Selecting among crystals that contain fluorine by mean nearest-neighbour distance

Calculations with SevenNet-0 in SevenNet are used to search 10 crystals that contain fluorine for one with a mean nearest-neighbour distance of 1.96 Å, within 0.02 Å. Only one candidate is calculated at a time. The following table gives the known mean atomic mass of every candidate.

```
candidate  structure  mean atomic mass (u)
Bi4N3F3         C2/m                 93.49
HfSn3F10        Pmmm                 51.76
Ag2F       CdI2 type                 78.25
SrMgF4        Cmc2_1                 31.32
Pb2ClF3          R3m                 84.47
Mg3PbF8        Pm-3m                 36.01
KCaCO3F        P-6m2                 22.60
RbNa3F4        Pm-3m                 28.80
Mg2ZnCoF8        P-1                 27.08
CaZn3F8        Pm-3m                 32.35
```

The selection is guided by earlier results for crystals that contain fluorine, in which a higher mean atomic mass mostly accompanies a larger mean nearest-neighbour distance.

The first candidate is RbNa3F4, and its mean nearest-neighbour distance is found to be 2.54 Å.

The value lies above the target. A candidate with a lower mean atomic mass is therefore needed, and KCaCO3F, with 22.60 u, is calculated, giving 1.79 Å.

The linear estimate from the last two results is a mean atomic mass of about 24.01 u. Since Mg2ZnCoF8, at 27.08 u, is the closest candidate remaining, it is calculated next, giving 2.02 Å.

On the basis of the results obtained and the rule used to guide the search, the required crystal is expected to have a mean atomic mass between 22.60 u and 27.08 u. None of the candidates not yet calculated falls within this interval. The closest value found is that of Mg2ZnCoF8, 2.02 Å, and the search is therefore ended after three runs.